Aim: among 8 crystals that contain strontium, find one with an elastic constant C44 of 33 GPa, within 2 GPa. Candidates are calculated one by one with LAK in VASP. Earlier calculations give the volume per atom of each candidate, as listed below.

| candidate | volume per atom (Å³) |
|---|---|
| SrZrO3 | 14.559 |
| SrTiO3 | 12.258 |
| SrHfS3 | 24.764 |
| SrHfSe3 | 28.676 |
| SrHfO3 | 14.065 |
| SrPbO3 | 15.645 |
| SrSnO3 | 13.582 |
| LiSrH3 | 11.125 |

Among crystals that contain strontium, a larger volume per atom has mostly gone with a lower elastic constant C44 in earlier results. The search uses this as a guide, within crystals that contain strontium.

The search starts with LiSrH3, whose elastic constant C44 comes out at 48 GPa. Above the target, so the search moves to a larger volume per atom. SrHfO3, with 14.065 Å³, gives 90 GPa. Against the rule of thumb, SrHfO3 ends up further from the target. Clearly volume per atom is not the only factor. The search goes on. Since the value is too high, SrHfS3 is chosen for its larger volume per atom of 24.764 Å³. Its result is 34 GPa. This is the crystal that was looked for, so the search ends here.